The aim is to find the pressure at which HfSnO4 (P-4m2) has a change in volume per atom of -5.542 %, within 0.200 %. The change in volume per atom is calculated with MS2 in GPAW. The settings at which a run can be performed are 3, 6, 9 and 12 GPa, and no intermediate values are available.

The search starts at 6 GPa, which gives -3.035 %. This is above the target. One run does not show which direction lowers the value, so a second run is made at 9 GPa. It gives -4.348 %.

A straight line through the two latest results gives about 11.7 GPa. The nearest setting that can be used is 12 GPa. It gives -5.550 %. This is within the tolerance of the target, and the search stops after three runs.